The density of TaC (rock salt) and the strain along [111] under uniaxial stress needed to hit the target

To see where the density of TaC (rock salt) comes to 14.39 g/cm³ within 0.01 g/cm³, I varied the strain along [111] under uniaxial stress and calculated each case with rev-vdW-DF2 in VASP 6.6.1. Any run I do has to be at one of -2, -1, 0, +1 and +2 %, as no other settings are possible.

My first run, at -2 %, gave 14.51 g/cm³. The last result was too high, and since stretching a crystal usually lowers its density, 0 % was the sensible next setting. That run gave 14.39 g/cm³. This is close enough to 14.39 g/cm³, and the search ended with that run.